### Selecting one of the films that contain gallium by band gap

Among 11 films that contain gallium, I searched for one with a band gap within 0.1 eV of 0.9 eV, calculating the candidates one at a time with r2SCAN in VASP. The following table shows, for every candidate, the mean nearest-neighbour distance known from earlier calculations.

```json
[
  {"candidate": "AlGa4As5(010)", "crystal structure": "Cm", "film": "6.0 Å", "mean nearest-neighbour distance (Å)": 2.439},
  {"candidate": "YGa3(111)", "crystal structure": "Cu3Au type", "film": "7.3 Å", "mean nearest-neighbour distance (Å)": 2.880},
  {"candidate": "Al2GaInTe3Se(010)", "crystal structure": "Immm", "film": "5.8 Å", "mean nearest-neighbour distance (Å)": 2.790},
  {"candidate": "YGaPt(10-10)", "crystal structure": "P-62m", "film": "18.9 Å", "mean nearest-neighbour distance (Å)": 2.739},
  {"candidate": "Al3Ga2P5(010)", "crystal structure": "Cm", "film": "3.9 Å", "mean nearest-neighbour distance (Å)": 2.277},
  {"candidate": "GaAu(100)", "crystal structure": "Pnma", "film": "12.1 Å", "mean nearest-neighbour distance (Å)": 2.600},
  {"candidate": "GaP(110)", "crystal structure": "zinc blende", "film": "11.5 Å", "mean nearest-neighbour distance (Å)": 2.337},
  {"candidate": "ScAl2GaO6(10-10)", "crystal structure": "P-3m1", "film": "8.2 Å", "mean nearest-neighbour distance (Å)": 1.857},
  {"candidate": "Ga3In2Sb5(100)", "crystal structure": "Imm2", "film": "4.4 Å", "mean nearest-neighbour distance (Å)": 2.654},
  {"candidate": "LuGa3(111)", "crystal structure": "Cu3Au type", "film": "9.6 Å", "mean nearest-neighbour distance (Å)": 2.869},
  {"candidate": "AlGaInAs3(010)", "crystal structure": "Imm2", "film": "8.2 Å", "mean nearest-neighbour distance (Å)": 2.474}
]
```

For films that contain gallium, earlier results indicate that a larger mean nearest-neighbour distance mostly goes with a smaller value of band gap, and I chose the candidates with this in mind. The first candidate is ScAl2GaO6(10-10), and its band gap comes out as 3.0 eV. Since the result is too high, the next candidate has a larger mean nearest-neighbour distance. I chose AlGaInAs3(010) (2.474 Å), which gives 1.3 eV. A straight line through the last two results puts the target at a mean nearest-neighbour distance of about 2.619 Å. Of the remaining candidates, GaAu(100) comes closest (2.600 Å), and it gives 0.0 eV. After three runs, the search ends without a match. From the results so far and the rule that guided the search, I expected the wanted crystal to have a mean nearest-neighbour distance between 2.474 Å and 2.600 Å, but none of the untried candidates falls in that range. The closest result was that of AlGaInAs3(010), at 1.3 eV.